Screening crystals of space group P3m1 that contain nitrogen by volume per atom

This part looks for a crystal among 10 crystals of space group P3m1 that contain nitrogen whose volume per atom is 14.70 Å³, with a tolerance of 0.20 Å³. Candidates are calculated one after the other with PBE, using the unnamed plane-wave code.

Before the search starts, the mean atomic mass of each candidate is known. The values are given below.

| candidate | mean atomic mass (u) |
|---|---|
| HfB3N | 44.99 |
| Mg2Si3N3 | 21.86 |
| B3N2 | 12.09 |
| Al3BN2 | 19.96 |
| AlRuN | 47.35 |
| Al4N3 | 21.42 |
| ZrAl3B3N | 27.33 |
| TiZn4N | 53.90 |
| Ca3ZrN3 | 36.21 |
| Mg3Sn3N | 63.29 |

For crystals of space group P3m1 that contain nitrogen, previous calculations suggest that a higher mean atomic mass usually goes together with a larger volume per atom. The search made use of this trend.

AlRuN is calculated first, with a result of 12.14 Å³.

The value is too low. The next choice is therefore Mg3Sn3N, which has a higher mean atomic mass of 63.29 u, and its result is 21.29 Å³.

A straight line through the two latest results points to a mean atomic mass near 51.81 u. The remaining candidate closest to this is TiZn4N (53.90 u). The calculation yields 14.61 Å³.

With this value inside the tolerance, this crystal is the one that was looked for.